**Selecting from crystals that contain titanium by density of states at the Fermi level**

Among 8 crystals that contain titanium, we want one with a density of states at the Fermi level of 1.126 states/eV per atom, give or take 0.020 states/eV per atom. The calculations use RPBE in VASP and treat one candidate per run.

For every candidate, the mean atomic mass is known beforehand and given below.

| candidate | mean atomic mass (u) |
|---|---|
| TiVSi2 (Cmmm) | 39 |
| Hf3Ti3Al2Ni (Amm2) | 88 |
| Hf3Ti3Al2Au (Amm2) | 103 |
| TiGe2 (Immm) | 64 |
| TiAl2 (I4/mmm) | 34 |
| TiAlW (P-6m2) | 86 |
| TiSi2 (Immm) | 35 |
| Hf3Ti3Al2Pt (Amm2) | 103 |

To choose the next candidate, the workflow relies on earlier results for crystals that contain titanium: in these, a higher mean atomic mass mostly comes with a higher density of states at the Fermi level. First up is TiVSi2, with a result of 0.673 states/eV per atom. Too low, so we choose a higher mean atomic mass. The next candidate is Hf3Ti3Al2Ni (88 u), which gives 1.116 states/eV per atom. Since this matches 1.126 states/eV per atom within the tolerance, the search ends with this crystal.